The aim is a density of 8.83 g/cm³ for W2MoSi6 (C222), within 0.10 g/cm³, and the setting to vary is the share of Si replaced by Ge. Each run is a PBEsol calculation in Quantum ESPRESSO. Runs are possible at 0, 33.3, 50, 83.3 and 100 %, and at no other settings.

Starting at 100 %, I find 11.12 g/cm³. My first run used a setting at one end of the range, and the value came out too high. That leaves settings on one side only, so I try 83.3 % next, which gives 10.77 g/cm³. That moved in the right direction, though not far enough. The next run is at 33.3 %, further on, and gives 9.63 g/cm³. The last step went the right way but not far enough, so I go on to 0 %. This gives 8.78 g/cm³. This is near enough to 8.83 g/cm³, and the search is finished. Interpolating between the runs, I would expect exactly 8.83 g/cm³ at about 2.0 %.